Films that contain gallium: matching a target electron affinity

Which of 11 films that contain gallium has an electron affinity of 4.3 eV, within 0.1 eV? Each candidate is calculated in turn. The calculations use HSE06 in VASP. The crystal structures were relaxed beforehand with r2SCAN.

The table below shows the band gap for each candidate. These values come from earlier calculations.

\begin{tabular}{lrrr}
\hline
candidate & crystal structure & film & band gap (eV) \\
\hline
Al3GaBiAs3(11-20) & R3m & 10.3 Å & 0.90 \\
Ga2GeS(110) & I-42d & 4.0 Å & 2.08 \\
SrGaSiH(11-20) & P3m1 & 4.2 Å & 1.11 \\
GaIn3Sb2As2(010) & Cm & 6.6 Å & 0.84 \\
Al4GaSb5(100) & Imm2 & 8.7 Å & 1.36 \\
Ga3In2Sb5(100) & Imm2 & 4.4 Å & 1.60 \\
Al2GaSb3(11-20) & P3m1 & 8.7 Å & 1.35 \\
GaTlSe2(100) & I4/mcm & 11.9 Å & 1.30 \\
Ga3In2As5(010) & Cm & 4.1 Å & 2.26 \\
ScAl2GaO6(10-10) & P-3m1 & 10.9 Å & 4.02 \\
GaIn3Te2Se2(100) & C2 & 4.1 Å & 2.08 \\
\hline
\end{tabular}

Earlier results cover films that contain gallium. In them, a smaller electron affinity usually accompanies a larger band gap. That trend guides which candidate comes next. First candidate: Al3GaBiAs3(11-20). The calculation gives 4.1 eV. That is too low. The next candidate has a smaller band gap. It is GaIn3Sb2As2(010), with a band gap of 0.84 eV. It gives 4.3 eV. This is the crystal sought. The search is complete.